Among 10 films that contain gallium, the task is to find one with a band gap of 1.5 eV, within 0.1 eV. The band gap is calculated with PBEsol in the unnamed code, one candidate at a time. Earlier calculations give the mean nearest-neighbour distance of each candidate, as listed below.

```
candidate,crystal structure,film,mean nearest-neighbour distance (Å)
GaSbP2(010),Ima2,9.6 Å,2.39
TiGa3(111),Cu3Au type,6.8 Å,2.72
Al5GaN6(10-10),P31m,4.7 Å,1.83
Ga5P3N2(110),–,"10 Å, N at the surface",2.13
GaInS2(100),Pmn2_1,9.4 Å,2.33
AlGa3P2N2(010),Cm,8.8 Å,2.01
GaN(110),zinc blende,11.1 Å,1.91
Th2Ga(101),I4/mcm,9.1 Å,3.02
GaAlAs2(11-20),R3m,18.0 Å,2.44
CaGa2(10-10),P6_3/mmc,3.8 Å,2.65
```

For films that contain gallium, earlier results indicate that the band gap is mostly smaller where the mean nearest-neighbour distance is larger. The choice of candidates follows this trend.

1. First, GaInS2(100) is calculated, giving 1.3 eV.
2. The result is below the target. We therefore move to a crystal with a smaller mean nearest-neighbour distance, namely AlGa3P2N2(010) (2.01 Å), which gives 1.3 eV.
3. This is too low, so the next candidate has a smaller mean nearest-neighbour distance: GaN(110), whose mean nearest-neighbour distance is 1.91 Å. It gives 1.6 eV.

This crystal meets the requirement, and the search ends here.